The task is to find the share of Se replaced by Te at which Cd2SeS (P3m1) has a volume per atom of 28.585 Å³, to within 0.200 Å³. The calculations use PBE in VASP 6.6.1. For this question, results exist at 0, 25, 50, 75 and 100 % only.

Run one is made at 100 %. It gives 30.966 Å³. The search began at one boundary of the settings, where the value proved too high. Moving to the only side left, it tries 75 % and finds 30.173 Å³. The last two results, joined by a straight line, reach the target at about 25 %. Taking the nearest available setting, 25 %, gives 28.653 Å³. This meets the target within the tolerance, and the search stops after three runs.